We looked for a crystal among 12 crystals of space group P-3m1 whose maximum zone-centre phonon frequency without LO shift is 157 cm⁻¹, with a tolerance of 20 cm⁻¹. Each candidate was calculated in turn with MACE-MPA-0 in MACE 0.3.16.

For every candidate the mean atomic mass is already known, and we list it here.

```
candidate	mean atomic mass (u)
Zr2TiS6	47
GaIn2N3	57
FePtSe2	102
LaBiO3	79
K3Cr2AgO8	33
Y2O3	45
La2SO2	68
YScFe2O6	34
LuScIn2O6	55
La2YSc3O9	43
Cu2GeSnO4	48
HfCu2GeO4	55
```

Earlier results for crystals of space group P-3m1 show that those with a higher mean atomic mass mostly have a lower maximum zone-centre phonon frequency without LO shift. We used this to guide which candidate to try.

1. The first candidate is GaIn2N3, and its maximum zone-centre phonon frequency without LO shift comes out as 526 cm⁻¹.
2. The result is too high. FePtSe2, with a mean atomic mass of 102 u, is a candidate with a higher mean atomic mass, and it gives 161 cm⁻¹.

Since this is within the tolerance of the target, we can stop here.